The aim here is to find the biaxial strain in the (001) plane that gives Y2O3 (Ia-3) a volume per atom of 14.506 Å³, within 0.020 Å³. I ran the calculations with PBEsol in Quantum ESPRESSO 7.5. Runs can be done at -3, -2, -1 and 0 % and at no other setting.

The first run, at 0 %, gave 14.656 Å³. At this point the result was too high. It is known that stretching a crystal usually gives it more volume, and that told me which side to search on. The next setting was −1 %, with a result of 14.510 Å³. Since this lies within the tolerance, no further runs were needed. The search took two runs in total.